This section reports on a search among 12 crystals that contain gallium for one with a mean nearest-neighbour distance of 2.513 Å, with a tolerance of 0.040 Å. Each candidate is calculated in turn with PET-OMat-S in UPET.

For all candidates the mean atomic mass is available in advance. The values are as follows.

| candidate | structure | mean atomic mass (u) |
|---|---|---|
| Ga2Fe3Ag3 | Pmmm | 78.8 |
| YAl2Ga4AsN8 | I-4m2 | 38.0 |
| Ga2FeMoGe2 | P-4m2 | 72.8 |
| Ce2GaSb4As | I4mm | 114.0 |
| Al2GaBN4 | P3m1 | 23.8 |
| AlGa6InN8 | Pm | 42.0 |
| GaIn4N5 | R3m | 59.9 |
| Al7GaN8 | P4/mmm | 23.2 |
| GaIn2SbAsP | Pm | 87.8 |
| Al3Ga5N8 | Cm | 33.9 |
| Al3Ga2InTe6 | Cm | 91.7 |
| Ga5In3As8 | Pm | 80.8 |

Among crystals that contain gallium, earlier results indicate that a higher mean atomic mass mostly goes with a larger mean nearest-neighbour distance. The selection of candidates is guided accordingly. The first candidate is AlGa6InN8, whose mean nearest-neighbour distance comes out as 1.959 Å. The last result is too low, so a crystal with a higher mean atomic mass was taken next: Ga2Fe3Ag3, with a mean atomic mass of 78.8 u. It gave 2.645 Å. A straight line through the last two results places the target at a mean atomic mass of about 71.7 u. Of the remaining candidates, Ga2FeMoGe2 comes nearest, at 72.8 u, and it gave 2.538 Å. This crystal meets the requirement, and the search is accordingly closed.